Using rev-vdW-DF2 in Quantum ESPRESSO, we look for the number of layers at which MoTe2 (P6_3/mmc) has a minimum direct gap of 1.057 eV, give or take 0.004 eV. Only the settings 1, 2, 3 and 4 layers can be used for runs.

The first run, at 2 layers, gives 1.078 eV.

The value is too high. With only one run we cannot tell the direction, so we try 4 layers next and get 1.045 eV.

The runs at 2 layers and 4 layers fall on either side of the target. At 3 layers, which lies between them, the result is 1.059 eV.

This meets the target within the tolerance, and the search is complete after three runs.

The table below lists every run described above, in the order in which it was made.

| layers | minimum direct gap (eV) |
|---|---|
| 2 | 1.078 |
| 4 | 1.045 |
| 3 | 1.059 |